Selecting a crystal by formation energy among crystals of space group Amm2

Which of 16 crystals of space group Amm2 has a formation energy of -1.15 eV/atom, within 0.10 eV/atom? The formation energy is calculated with MACE-MPA-0 in MACE, one candidate at a time.

For the candidates, earlier calculations provide the mean nearest-neighbour distance listed here.

| candidate | mean nearest-neighbour distance (Å) |
|---|---|
| Hf2Ta3N5 | 2.2374 |
| Ba2CaTi3O9 | 2.0470 |
| AlGaIn2Sb3As | 2.6561 |
| Al5Rh | 2.6757 |
| BaCu2PbO4 | 2.0664 |
| Fe2CoPt | 2.5572 |
| Hf2Co3Si3Ge | 2.4434 |
| TaWSi2Ge2 | 2.6718 |
| CaNb2PbO6 | 2.1452 |
| Ta2Mo2Si5Ge3 | 2.6545 |
| Mg10AlAs | 3.0590 |
| Cu6SbAsSe8 | 2.4368 |
| Mn5Ir2Mo | 2.5408 |
| TiFe3NiPt | 2.5888 |
| ZnCd5O6 | 2.1936 |
| TaNbW | 2.8011 |

Earlier results for crystals of space group Amm2 show that those with a larger mean nearest-neighbour distance mostly have a higher formation energy, and this guides the choice.

For the first candidate, AlGaIn2Sb3As, the result is -0.17 eV/atom.

Cu6SbAsSe8 follows, as its mean nearest-neighbour distance of 2.4368 Å is smaller and the last result was too high. The result is -0.17 eV/atom.

Since the result is too high, CaNb2PbO6 is chosen for its smaller mean nearest-neighbour distance (2.1452 Å). It gives -2.46 eV/atom.

From a linear estimate through the last two results, the target lies near a mean nearest-neighbour distance of 2.3120 Å. The closest remaining candidate is Hf2Ta3N5, at 2.2374 Å, giving -1.20 eV/atom.

With the target of -1.15 eV/atom met within the tolerance, this crystal is the one that was looked for.